Matching a required band gap within crystals of space group Cm

Sought: one of 13 crystals of space group Cm with a band gap of 1.9 eV, within 0.1 eV. Candidates are calculated one at a time with HSE06@PBE in GPAW. Structures were relaxed beforehand with PBE. The mean atomic mass of each candidate is already known:

| candidate | mean atomic mass (u) |
|---|---|
| Al6Ga2As7P | 53.55 |
| Al8GaInAs10 | 57.48 |
| Be3HgS4 | 44.48 |
| Ca2Mg4Bi3Sb | 92.61 |
| Cd5Pb3Te8 | 137.78 |
| Sr3CaLiGaAs4 | 67.93 |
| HfSnC2 | 80.31 |
| ZnCd3Se4 | 89.81 |
| HfSiN2O | 50.12 |
| Zn3Be3Se2S4 | 42.45 |
| Mg2Cd3Te4S | 92.83 |
| Al3GaIn2P6 | 47.18 |
| Al2Ga2SbAs3 | 67.49 |

The choice is guided by earlier results for crystals of space group Cm: a higher mean atomic mass usually comes with a smaller band gap. Al6Ga2As7P is calculated first and gives 2.1 eV. Too high. Next is a crystal with a higher mean atomic mass: Al8GaInAs10, at 57.48 u. It gives 1.9 eV. This is within the tolerance, and the search stops at this crystal after two runs.